We want to find the pressure at which CdSnO2 (P4mm) has a minimum direct gap of 0.991 eV, give or take 0.006 eV. To get there we run PBE calculations in Quantum ESPRESSO 7.5. Before any of this, the structures had already been relaxed with PBE+D3(BJ). The settings we can run are 0, 1.5, 3, 4.5 and 6 GPa, and those are the only ones available to us.

First we try 0 GPa. The result is 1.113 eV. Starting at the edge of the available settings gave a value above what we want. Nothing lies past that edge, so the search can only continue inward, with 1.5 GPa. That run gives 1.062 eV. If we draw a straight line through the last two points, it hits the target near 3.6 GPa. So we run at 3 GPa, the closest available setting, and get 1.031 eV. From the last two runs, a linear estimate says about 4.9 GPa. We go to 4.5 GPa, as close as we can get, and the result is 1.010 eV. Putting a straight line through the last two results puts the target at roughly 5.9 GPa. The closest setting is 6 GPa, and there we get 0.987 eV. Close enough, so no further runs are needed.